The effective hole mass of crystals that contain zirconium compared with a target value

Sought: a crystal among 12 crystals that contain zirconium whose effective hole mass is 2.011 mₑ, within 0.070 mₑ. The effective hole mass is obtained with PBEsol in SIESTA, for one candidate at a time. Prior to these calculations, all structures were relaxed with PBE.

Values of the minimum direct gap from earlier calculations are given below for all candidates.

```
candidate	structure	minimum direct gap (eV)
ZrTi3O8	P-4m2	2.2
Zr2SiSnO8	I-4m2	3.3
Zr3HfS8	I-42m	1.0
KScZr2O6	Amm2	3.6
Zr3GeO8	P-4m2	0.9
ZrSi7C8	P3m1	1.0
Zr2Pt2SiGe	R3m	1.6
ZrSnPb2O6	Pmm2	1.9
KLaZr2O6	Amm2	3.5
Zr6SiGeO16	C2	4.0
CsLaZr2O6	Amm2	3.3
ZrSiC2	P3m1	0.4
```

The choice was guided by earlier results for crystals that contain zirconium, in which the effective hole mass is mostly larger where the minimum direct gap is larger.

The calculation for the first candidate, CsLaZr2O6, yields 1.387 mₑ. A crystal with a larger minimum direct gap is required, as the last value is too low. KScZr2O6, whose minimum direct gap is 3.6 eV, yields 1.797 mₑ. The straight line through the two latest results indicates a minimum direct gap of about 3.8 eV. Among those left, Zr6SiGeO16, at 4.0 eV, is nearest. It yields 2.056 mₑ. The target 2.011 mₑ is thereby met, so this crystal was taken as the one looked for.